This memo reports a search for the strain along [100] under uniaxial stress at which Ca2SiO4 (P2_1/c) has a mean nearest-neighbour distance of 1.7984 Å, to within 0.0005 Å. All runs use rigid-ion Morse in LAMMPS 22 Jul 2025. Runs are available only at -4.5, -3, -1.5 and 0 %.

A first calculation at -4.5 % returns 1.7954 Å. The value so far is too low. Since stretching a crystal usually moves its atoms apart, the next run moves to -1.5 %, which gives 1.8036 Å. The next setting comes from a straight line through the last two runs, which hits the target at roughly -3.4 %. Nearest available is -3 %, with 1.7987 Å. The result meets the target (1.7984 Å) within tolerance. Search complete.